# The biaxial strain in the (0001) plane that gives NbWTe2Se2 (P3m1) a chosen strain normal to the plane

This entry finds the biaxial strain in the (0001) plane at which the strain normal to the plane of NbWTe2Se2 (P3m1) reaches -0.75 %, within 0.10 %. Calculations with optB88-vdW in CP2K supply each value. Runs are possible at -3, -1.5, +1.5 and +3 % only.

At -1.5 %, the first calculation gives 0.72 %.

So far the result is too high, and a crystal that is stretched in a plane usually gets thinner across it. The next run therefore uses +1.5 % and yields -0.75 %.

This lies within the tolerance, so the search stops here.